The question was at which shear strain between [001] and [110] the mean nearest-neighbour distance of Sn7C (P-43m) reaches 2.490 Å, to within 0.001 Å. I've tried to answer it with HSE06 calculations in the unnamed code. Bear in mind that the only settings available for runs are 0, +1.5, +3 and +4.5 %.

Starting at 0 %, I obtained 2.498 Å. The first run used a setting at one end of the range, and its result was too high. That leaves only the settings on one side, so I tried +1.5 % next, which gave 2.495 Å. Going by a straight line through the two most recent runs, the target should lie near +4.0 %. I used the nearest available setting, +4.5 %, which gave 2.490 Å. That falls within the tolerance, so no further runs were needed.